At which biaxial strain in its plane does Ga5InTe5Se (single layer) have a band gap of 1.825 eV, to within 0.006 eV? We address this with HSE06@PBE calculations in GPAW. The geometries used here come from an earlier relaxation with PBE. The set of possible settings was limited to 0, +0.75, +1.5 and +2.25 %.

The starting point is 0 %. It gives 1.863 eV. Since the first setting lies at one end of the range, a result that is too high leaves only one side open. The search moves to +0.75 %. This run gives 1.824 eV. The tolerance is met, and the search stops after two runs. By interpolation, the setting for exactly 1.825 eV is about +0.731 %.